# Screening crystals of four elements by band gap

There are 14 crystals of four elements to choose from, and the one wanted has a band gap of 1.728 eV, to within 0.200 eV. Its band gap is found by calculations with PBEsol in Quantum ESPRESSO 7.5, done for one candidate after another.

The table below lists the known mean atomic mass for each of the candidates.

| candidate | structure | mean atomic mass (u) |
|---|---|---|
| ZrHf2SiO8 | R3m | 50.36 |
| Li2PbBiP | P4mm | 92.21 |
| Ba2VSbN4 | P4mm | 62.92 |
| Ba2CdB6O12 | R-3 | 30.66 |
| AlIn2B2P5 | Cm | 43.31 |
| Al3In5Sb6As2 | Pm | 95.97 |
| Zr2TiZn3N6 | P31m | 42.54 |
| TaNbVN3 | P-6 | 61.14 |
| SrHf2PbO6 | Fm-3m | 74.78 |
| Ba8ZrHfO12 | R-3 | 70.92 |
| Mg6AsP2Br3 | R32 | 43.53 |
| Ba3Ge2B6O16 | P-1 | 32.52 |
| HfTiPb2O6 | R3m | 73.68 |
| LiH2BrO | Cmcm | 20.97 |

Among crystals of four elements, the band gap has mostly been found to decrease as the mean atomic mass becomes higher in earlier results, so this helped decide which candidate to try next.

1. For the first candidate, TaNbVN3, the calculated band gap is 0.000 eV.
2. The result lies below the target, so Zr2TiZn3N6 is tried next, as its mean atomic mass is lower (42.54 u). It gives 1.727 eV.

This matches the target of 1.728 eV within the tolerance, so the search among the crystals ends here.